Selecting crystals that contain thallium by maximum zone-centre phonon frequency without LO shift

Calculations with PBEsol in Quantum ESPRESSO 7.5, done one candidate at a time, are used to find which of 15 crystals that contain thallium has a maximum zone-centre phonon frequency without LO shift of 621 cm⁻¹ within 20 cm⁻¹. Earlier calculations give the volume per atom of each candidate, as listed below.

| candidate | structure | volume per atom (Å³) |
|---|---|---|
| ScTlSeS | R3m | 23.572 |
| KTlO | C2/m | 22.715 |
| KTlBr2 | P-3m1 | 35.110 |
| CaTlBi | half-Heusler | 33.741 |
| RbTlH2 | P4/mmm | 19.461 |
| AlTlF4 | P4/mmm | 13.963 |
| YTlAu2 | Heusler | 21.012 |
| InTlS2 | R-3m | 23.379 |
| Sc3TlB | Pm-3m | 19.845 |
| CaTl3 | Cu3Au type | 26.835 |
| TlAgTe | Pnma | 26.910 |
| La2MgTl | Heusler | 29.814 |
| YTlTe2 | R-3m | 32.853 |
| AlTlSeS | R3m | 21.753 |
| TlCu2S2 | I4/mmm | 18.212 |

Earlier results for crystals that contain thallium show that those with a larger volume per atom mostly have a lower maximum zone-centre phonon frequency without LO shift. This guides the choice among the candidates.

La2MgTl comes first. Its maximum zone-centre phonon frequency without LO shift is 185 cm⁻¹.

Since the result falls short of the target, AlTlF4 follows, its volume per atom being smaller at 13.963 Å³. The result is 613 cm⁻¹.

The search ends here, since this crystal meets the target of 621 cm⁻¹.